This search targets a lattice parameter a of 6.472 Å, within 0.010 Å, for NaCuO2 (C2/m). The variable is the share of O replaced by F, and MACE-MPA-0 calculations in MACE supply each value. Runs are available at 0, 8.33, 16.67 and 25 % and at no other settings.

We begin at 0 % and obtain 6.690 Å. With the first run at the edge of the range and its value too high, every remaining candidate lies on one side. The search turns to 8.33 % and obtains 6.608 Å. The two most recent runs define a straight line that meets the target at about 22.1 %. The run at 25 %, the nearest available setting, gives 6.469 Å. With this result inside the tolerance, the search concludes.